# Locating a target density among crystals that contain nitrogen

We want to find, among 10 crystals that contain nitrogen, one whose density is 4.77 g/cm³ to within 0.20 g/cm³. Each candidate is calculated in turn with MACE-MPA-0 in MACE. Below we list the mean atomic mass of all candidates, which is already known.

| candidate | mean atomic mass (u) |
|---|---|
| ZrW2MoN2 (Amm2) | 97 |
| Hf3Si3N8 (R3) | 52 |
| GaAl3N4 (R-3m) | 26 |
| Zr3HfTi2N6 (Amm2) | 53 |
| Ge2SnN4 (I-42d) | 46 |
| ZrHfN2 (Fdd2) | 74 |
| Ti2Ta2CN (Pm) | 81 |
| Nb4CN3 (P-3m1) | 53 |
| YScGaN3 (I4mm) | 41 |
| La3Al3N2O6 (Cm) | 44 |

For crystals that contain nitrogen, a higher mean atomic mass mostly goes with a higher density, as earlier results show. We use this to choose among the candidates.

Starting with Zr3HfTi2N6, we obtain 7.66 g/cm³. This is too high, so we turn to a crystal with a lower mean atomic mass: YScGaN3, with 41 u. It gives 5.32 g/cm³. Since the result is too high, we move to GaAl3N4, whose mean atomic mass of 26 u is lower. Its result is 4.94 g/cm³. The result agrees with 4.77 g/cm³ within the tolerance, so this is the crystal that was sought.